Target: a minimum direct gap of 2.9 eV, within 0.1 eV, among 11 crystals of space group R3m. Candidates are computed one by one using LDA in Quantum ESPRESSO. Structures were relaxed beforehand with rev-vdW-DF2.

Known values of the mean atomic mass for the candidates:

| candidate | mean atomic mass (u) |
|---|---|
| SiC | 20 |
| Sb2Te2Se | 116 |
| NaScH2F2 | 18 |
| Ga2PCl | 51 |
| TiPbSeC | 87 |
| CdSnSeS | 86 |
| GeSnTeS | 88 |
| SnBiSbTe4 | 137 |
| TaPb3PO8 | 74 |
| WSe2 | 114 |
| MgPbSeS | 86 |

Among crystals of space group R3m, a higher mean atomic mass has mostly gone with a smaller minimum direct gap in earlier results. The choice follows this.

First up is WSe2: 1.6 eV. Since the value is too low, we pick TaPb3PO8 with its lower mean atomic mass (74 u) and obtain 2.8 eV. That is within tolerance. This crystal is the one looked for, and the search ends.